For Ga2PN (P3m1) I wanted the strain along [0001] under uniaxial stress at which the volume per atom reaches 15.49 Å³, within 0.01 Å³. I searched for it with PET-MAD-S 1.6 calculations in UPET. The available settings are -1.2, 0, +1.2 and +2.4 %. No runs are possible between or beyond these values.

At +1.2 %, the first run gave 15.69 Å³. The current value is too high. Stretching a crystal usually gives it more volume, so I chose -1.2 % as the next setting. It gave 15.49 Å³. Since this lies within the tolerance, no further runs were needed. The search took two runs in total.